# The mean nearest-neighbour distance of K3P (P6_3/mmc) as a function of the thickness of a film with (0001) faces

Our aim is a mean nearest-neighbour distance of 3.42 Å for K3P (P6_3/mmc), within 0.01 Å, by choosing the thickness of a film with (0001) faces. We find the right setting through PBE calculations done with GPAW 26.7.0. Calculations can be run only at the settings 5.1, 10.1, 15.2 and 20.3 Å.

We begin at 10.1 Å, which gives 3.36 Å. That lies below the target. To see which direction helps, we add a run at 15.2 Å, and obtain 3.35 Å. We moved the wrong way, and the next run is at 5.1 Å, on the other side. It yields 3.42 Å. With this, the target of 3.42 Å is met within the tolerance, and we stop.